Search over strain along [1-100] under uniaxial stress for a chosen transverse strain of TaSe2 (P6_3/mmc)

The aim was to find the strain along [1-100] under uniaxial stress at which the transverse strain of TaSe2 (P6_3/mmc) reached 0.286 %, within 0.060 %. Calculations with rVV10 in the unnamed code were used. Runs were possible only at -2.4, -1.2, +1.2 and +2.4 %.

The first run, at -2.4 %, gave 0.622 %. The last value came out too high. As a crystal that is stretched in one direction usually shrinks across it, the appropriate side was clear, and -1.2 % produced 0.306 %. As this lay within the tolerance, the search stopped here, having used two runs.